Shear strain between [001] and [010] as a control on the mean nearest-neighbour distance of SiGe3 (Cm)

The task is to find the shear strain between [001] and [010] at which the mean nearest-neighbour distance of SiGe3 (Cm) reaches 2.4153 Å, within 0.0010 Å, using MACE-MPA-0 calculations in MACE. Runs are possible at 0, +2.25, +4.5 and +6.75 % only, so the answer has to be one of these settings.

At 0 %, the first run yields 2.4282 Å.

Starting at the edge of the range produced a result that was too high. The search therefore continues on the one remaining side with +4.5 %, for which the calculation gives 2.4153 Å. Here the target of 2.4153 Å is met within the tolerance, after two runs in total.